We want to find the thickness of a film with (100) faces at which Hf4CN (Cmmm) has a density of states near the Fermi level of 0.965 states/eV per atom, to within 0.020 states/eV per atom, using PBE in GPAW. Only the settings 3.8, 7.6, 11.4 and 15.2 Å are available for runs, so the search is limited to these.

At 7.6 Å, the first calculation yields 0.840 states/eV per atom. This is too low, and a single run does not tell us which way to go, so a second run is made at 11.4 Å. It gives 0.678 states/eV per atom. Since the last step took us further from the target, the next run is at 3.8 Å, on the opposite side, and gives 0.965 states/eV per atom. This lies within the tolerance of the target, so the search ends here, after three runs.